# The volume per atom of crystals of two elements: locating a target value

The task is to find, among 9 crystals of two elements, a crystal whose volume per atom is 20.72 Å³. A deviation of 0.80 Å³ is allowed. The calculations use CHGNet 0.3.0+D3(BJ) in the chgnet package, one crystal after another.

The table lists the known mean atomic mass of each candidate.

```
candidate	structure	mean atomic mass (u)
CdCl2	R-3m	61
GeO2	Pa-3	35
CdS	wurtzite	72
MgTe	zinc blende	76
HfS3	P2_1/m	69
V2O5	Cmcm	26
NbF5	I4/m	31
CdI2	R-3m	122
CdS2	Pa-3	59
```

Earlier results for crystals of two elements show that those with a higher mean atomic mass mostly have a larger volume per atom. We use this to choose the next candidate. We start with CdS. The result is 25.30 Å³. The result lies above the target. So we turn to CdS2, which has a lower mean atomic mass of 59 u. Its value is 20.59 Å³. For CdS2 we get 20.59 Å³. This is close enough to 20.72 Å³. In total we made two runs.